## Finding the pressure that gives GeC (R-3m) the wanted change in volume per atom

Here the target is a change in volume per atom of -5.02 % for GeC (R-3m), within 0.50 %, and the quantity we vary is the pressure. Calculations are done with PBE+D3(BJ) in GPAW 26.7.0. Keep in mind that calculations are available only at 1.5, 3, 4.5 and 6 GPa, so the answer has to be one of these settings.

Starting at 4.5 GPa, we find -11.62 %.

This is too low, and one run does not tell us which way to go. A second run at 1.5 GPa gives -4.75 %.

That is close enough to the target of -5.02 %, and the search ends after two runs.